At which pressure does K (bcc) attain a Fermi velocity of 7.773 ×10⁵ m/s, within 0.030 ×10⁵ m/s? The question was addressed by a series of LDA calculations in Elk 10.4.9. Prior to these calculations, the structures had been relaxed using PBEsol. The runs are restricted to the settings 0, 1, 2 and 3 GPa.

The first run, at 0 GPa, gave 8.289 ×10⁵ m/s.
The first run was made at the extreme end of the available settings, and its result was too high. Only settings on one side therefore remain, and 2 GPa was taken next. It gave 8.039 ×10⁵ m/s.
The last step went in the right direction but not far enough, so the next run was made further on, at 3 GPa. It gave 7.774 ×10⁵ m/s.
The required value of 7.773 ×10⁵ m/s is reproduced within the tolerance. No further settings were tried.